The biaxial strain in the (0001) plane that brings CoNiCu2 (P3m1) to the wanted mean nearest-neighbour distance

For CoNiCu2 (P3m1), I look for the biaxial strain in the (0001) plane at which the mean nearest-neighbour distance comes to 2.44 Å, within 0.01 Å, using PBE in SIESTA 5.4.2. I can run the calculations at -3, -2, -1 and 0 % and at no other settings.

I start at -1 % and get 2.48 Å.

At this point the result is too high, and stretching a crystal usually moves its atoms apart. That points to -2 %, and the run there gives 2.46 Å.

The linear estimate from the last two runs puts the target at about -3.0 %. At -3 %, the closest setting I can use, the value is 2.44 Å.

This meets the target 2.44 Å within the tolerance, so no further runs are needed.

Here are all of those runs in one table, in the order I made them.

| strain (%) | mean nearest-neighbour distance (Å) |
|---|---|
| -1 | 2.48 |
| -2 | 2.46 |
| -3 | 2.44 |